# Share of Se replaced by S as a control on the Debye temperature of MgSe (zinc blende)

I sought the share of Se replaced by S at which the Debye temperature of MgSe (zinc blende) comes to 366.61 K with a tolerance of 6.00 K, running PET-OMat-S calculations in UPET at several settings. Calculations are available only at the following settings: 0, 25, 50 and 100 %.

I started the search at 50 %, where the value comes out as 289.93 K. This is too low. Since one run does not tell me in which direction to move, I made a second run at 0 %, which gives 246.37 K.

I reversed course and ran at 100 %, on the other side, because the previous step had gone the wrong way. The result there is 364.76 K. This meets the target of 366.61 K within the tolerance, which concludes the search.